**Selecting from crystals that contain sulfur by band gap**

Which of 9 crystals that contain sulfur reaches a band gap of 0.380 eV, within 0.030 eV? Each candidate is calculated in turn with SCAN+rVV10 in VASP. All structures used here had previously been relaxed with HSE06+D3.

For all candidates, the mean atomic mass is known in advance:

```
candidate	structure	mean atomic mass (u)
H15C14SO	P-1	7
CS2	Pbcn	25
Bi2TeSeS	C2/m	131
Bi2Te2S	R-3m	141
Bi2Se2S	R-3m	122
Bi4Te3SeS2	Cm	136
Bi4TeSe3S2	Cm	126
NbS3	P-1	47
Zr3SeS5	R3	57
```

The choice is guided by earlier results for crystals that contain sulfur, in which the band gap is mostly smaller where the mean atomic mass is higher.

First, Bi2TeSeS is calculated, giving 0.454 eV. Since the result is too high, Bi4Te3SeS2 is taken next, with its higher mean atomic mass of 136 u. It gives 0.369 eV. This crystal is therefore the one sought, found after two runs.